We look for the strain along [001] under uniaxial stress that brings the volume per atom of La2LuAlO6 (C2/m) to 12.629 Å³ within 0.007 Å³, using MACE-MPA-0+D3(BJ) in MACE. Runs are possible at -1.6, -0.8, 0, +0.8 and +1.6 %, and at no other setting.

We begin with +0.8 %. The result is 12.588 Å³.
We know that stretching a crystal usually gives it more volume. With the current value too low, this points to +1.6 %, which yields 12.625 Å³.
That is close enough to the target 12.629 Å³, and the search ends. It takes two runs in total.